### A target formation energy among crystals of space group Cm that contain arsenic

To find which of 13 crystals of space group Cm that contain arsenic reaches a formation energy of −0.35 eV/atom within 0.02 eV/atom, calculations with PBE in SIESTA are made candidate by candidate.

Listed below is the volume per atom of each candidate, taken from earlier calculations.

```
candidate,volume per atom (Å³)
Al4In4Sb3AsP4,27.8
Al5SbAs3P3,23.1
Ag2As2TeSe2S3,28.5
Al2GaIn3Sb3As3,30.1
AlGa2As3N6,14.1
Au2As2TeSe2S3,27.8
AlGa3As2P2,22.6
AlIn6As5N2,24.7
Cu2As2TeSe2S3,26.1
Al6SbAs3P2,23.9
In3AsP2,27.8
AlGaInAs3,25.7
SbAs3Te5Se,29.3
```

Since earlier results for crystals of space group Cm that contain arsenic show a larger volume per atom mostly going with a higher formation energy, the candidates are chosen accordingly. To begin with, AlIn6As5N2 is calculated and yields −0.13 eV/atom. With the result above the target, AlGa3As2P2 is chosen for its smaller volume per atom of 22.6 Å³. It gives −0.42 eV/atom. On a straight line through the two latest results, the target lies near a volume per atom of 23.1 Å³. Among the remaining candidates, Al5SbAs3P3 (23.1 Å³) is closest and yields −0.37 eV/atom. The crystal thus meets the target within the tolerance, and the search ended.